Goal: find the pressure that brings the lattice parameter c of ZnO (wurtzite) to 5.1413 Å within 0.0060 Å, using PBEsol calculations in VASP. My runs are limited to 0, 4, 8 and 12 GPa.

Starting point: 4 GPa, with a result of 5.1797 Å. The value so far is too high. Since pressure usually shortens the lattice parameters, I moved to 12 GPa, which gave 5.1066 Å.

From the last two runs, a linear estimate points to about 8.2 GPa, so I chose 8 GPa as the nearest available setting. It gives 5.1400 Å. The result is within tolerance of the target, so no further runs are needed. Total: three runs.